Searching sodium-doped crystals for a chosen change in volume per atom

Among 10 sodium-doped crystals, we look for a change in volume per atom of 1.927 % with a tolerance of 0.090 %. The change in volume per atom of each candidate is calculated with SevenNet-0 in SevenNet, one at a time.

Each candidate's distance to the site's neighbours is known from earlier calculations. The values are:

| candidate | crystal structure | defect | mean distance to neighbours (Å) |
|---|---|---|---|
| Mg2AlAgS4 | I-42m | Na-doped, cell of 40 atoms | 2.65 |
| Mg2NbAlO6 | R3 | Na-doped, cell of 40 atoms | 2.31 |
| AuSn | NiAs type | Na-doped, cell of 32 atoms | 3.03 |
| Ta2O5 | C2/c | Na-doped, cell of 28 atoms | 2.30 |
| Ca2ZnP2 | I4/mmm | Na-doped, cell of 25 atoms | 3.02 |
| ZrTi3Si4 | Pm | Na-doped, −2.4% biaxial strain in the (100) plane, cell of 32 atoms | 2.75 |
| KPd2O3 | R-3m | Na-doped, cell of 48 atoms | 2.68 |
| Li2TaNbO6 | R3 | Na-doped, cell of 40 atoms | 2.34 |
| LiAgCl2 | C2/m | Na-doped, cell of 32 atoms | 2.79 |
| SrS | rock salt | Na-doped, cell of 32 atoms | 3.07 |

To decide which candidate to try, we use what is known about sodium-doped crystals. Earlier results show that those with a larger distance to the site's neighbours mostly have a smaller change in volume per atom.

The first candidate is Na-doped Mg2NbAlO6. Its change in volume per atom comes out as 2.084 %.

Too high. Following the rule of thumb, we pick Na-doped Li2TaNbO6, with a larger distance to the site's neighbours of 2.34 Å. The result is 1.938 %.

This matches the target of 1.927 % within the tolerance, so this crystal is the one we are looking for.